This experiment determines, with PET-OMAD-S in UPET, the pressure at which BeTe (zinc blende) has a maximum zone-centre phonon frequency without LO shift within 4.0 cm⁻¹ of 515.9 cm⁻¹. The protocol allows calculations at 0, 2, 4 and 6 GPa and at no intermediate or further settings.

At 4 GPa the first result is 509.4 cm⁻¹. Below target, direction unknown. Second run at 6 GPa: 527.6 cm⁻¹. The search ends without a match. Settings 4 GPa and 6 GPa are adjacent, and their results bracket the target of 515.9 cm⁻¹, yet both fall outside the tolerance. The closest is 4 GPa, giving 509.4 cm⁻¹. Linear interpolation between them places the target at about 4.7 GPa.